The task is set for Hf3Al3C5 (P6_3/mmc). At which biaxial strain in the (0001) plane does its volume per atom come to 11.92 Å³, within 0.03 Å³? Calculations with CHGNet 0.3.0 in the chgnet package are used to answer this. Only the settings -2, -1, 0, +1 and +2 % are available for runs.

The starting point is 0 %. There, 12.03 Å³ is found. The present value is too high. The side to search is set by a known relation: stretching a crystal usually gives it more volume. Accordingly −2 % is used. It yields 11.77 Å³. A straight line through the last two results points to about −0.8 %. The closest available setting, −1 %, gives 11.90 Å³. The tolerance is met, so no further runs are needed.

For reference, the runs are tabulated below in the sequence in which they were performed.

| strain (%) | volume per atom (Å³) |
|---|---|
| 0 | 12.03 |
| −2 | 11.77 |
| −1 | 11.90 |